Among 15 films with (110) faces that contain silver, one with a work function of 4.7 eV, within 0.1 eV, is sought. Candidates are calculated one at a time with PBEsol in the unnamed code.

Earlier calculations supply the mean nearest-neighbour distance for all candidates, which are listed here.

| candidate | crystal structure | film | mean nearest-neighbour distance (Å) |
|---|---|---|---|
| Al2CuAg(110) | Pmmm | 10.2 Å | 2.594 |
| Sc5NiAg4(110) | P4/mmm | 9.3 Å | 2.735 |
| Ag2Au3Pd5(110) | – | 10 Å, Ag at the surface | 2.769 |
| Ti4Al5Ag(110) | P4/mmm | 6.0 Å | 2.744 |
| Ti2CuAg(110) | P4mm | 6.7 Å | 2.606 |
| ZrAg5(110) | P4/mmm | 6.2 Å | 2.831 |
| Zn2CdCu2AgPt2(110) | – | 9 Å, Cd at the surface | 2.592 |
| TiAl2Ag4W(110) | – | 8 Å, W at the surface | 2.656 |
| Ag3Au11Pd4(110) | – | 8 Å, Pd at the surface | 2.726 |
| AlCoAg(110) | I4mm | 12.2 Å | 2.452 |
| SrAg2(110) | Imma | 8.0 Å | 2.894 |
| Ag8Au(110) | I4/mmm | 18.2 Å | 2.852 |
| Zn2Cu2AgPdPt2(110) | – | 9 Å, Pd at the surface | 2.590 |
| TiNbAl2Ag4(110) | – | 8 Å, Nb at the surface | 2.696 |
| Li2CdAg(110) | F-43m | 4.6 Å | 2.781 |

Earlier results for films with (110) faces that contain silver show that those with a larger mean nearest-neighbour distance mostly have a smaller work function, and this guides the choice.

SrAg2(110) comes first. Its work function is 3.3 eV. Too low, so the search moves to a smaller mean nearest-neighbour distance. Zn2Cu2AgPdPt2(110), at 2.590 Å, gives 5.0 eV. Linear estimate from the last two results: a mean nearest-neighbour distance of about 2.644 Å. The closest remaining candidate is TiAl2Ag4W(110), at 2.656 Å, giving 4.5 eV. A linear estimate puts the target near a mean nearest-neighbour distance of 2.630 Å, so Ti2CuAg(110), the nearest remaining at 2.606 Å, comes next. The result is 4.3 eV. Contrary to the rule of thumb, Ti2CuAg(110) lands further from the target. Mean nearest-neighbour distance alone does not decide the outcome, and the search continues. Since the value is too low, Zn2CdCu2AgPt2(110) follows, with its smaller mean nearest-neighbour distance of 2.592 Å. The result is 4.7 eV. This crystal is the one that was looked for, so the search ends here.